Among 15 barium-doped crystals, one with a substitution energy of 1.017 eV within 0.200 eV is the goal. We compute the substitution energy candidate by candidate with PBE in Quantum ESPRESSO. The table below collects the change in volume per atom of every candidate, taken from earlier calculations.

| candidate | crystal structure | defect | change in volume (%) |
|---|---|---|---|
| KNaTiF6 | F-43m | Ba-doped, cell of 36 atoms | 0.413 |
| SrCaTi2O6 | I-42m | Ba-doped, cell of 40 atoms | 1.089 |
| SrTiO3 | cubic perovskite | Ba-doped, cell of 40 atoms | 0.883 |
| LaNbO4 | I4_1/a | Ba-doped, cell of 24 atoms | 3.924 |
| Cs | hcp | Ba-doped, cell of 36 atoms | -2.090 |
| Rb | bcc | Ba-doped, cell of 32 atoms | -0.984 |
| SrGe2 | CdI2 type | Ba-doped, cell of 27 atoms | 1.272 |
| LaIn3 | Cu3Au type | Ba-doped, cell of 32 atoms | 1.706 |
| CsLiSO4 | P6_3 | Ba-doped, cell of 28 atoms | -0.224 |
| LaYAl2O6 | R32 | Ba-doped, cell of 40 atoms | 1.776 |
| CaTi2PbO6 | P4mm | Ba-doped, cell of 40 atoms | 0.267 |
| ScN | rock salt | Ba-doped, cell of 32 atoms | 5.559 |
| RbBr | Immm | Ba-doped, +3% biaxial strain in the (110) plane, cell of 32 atoms | 0.847 |
| Cs2SnCl6 | Fm-3m | Ba-doped, cell of 36 atoms | -3.676 |
| CsCdF3 | cubic perovskite | Ba-doped, cell of 40 atoms | 0.916 |

The choice follows a trend from earlier results for barium-doped crystals: those with a larger change in volume per atom mostly have a higher substitution energy.

1. The search starts with Ba-doped SrCaTi2O6, whose substitution energy comes out at 0.620 eV.
2. The value lies below the target, and Ba-doped SrGe2, with a larger change in volume per atom of 1.272 %, comes next. The calculation yields -0.010 eV.
3. Against expectation, Ba-doped SrGe2 lands further from the target. The change in volume per atom alone does not govern the result, so we keep searching. Since the value is too low, the search moves to Ba-doped LaIn3, whose change in volume per atom is larger at 1.706 %. Its result is 1.036 eV.

This crystal fits the target of 1.017 eV, and the search concludes after three runs in total.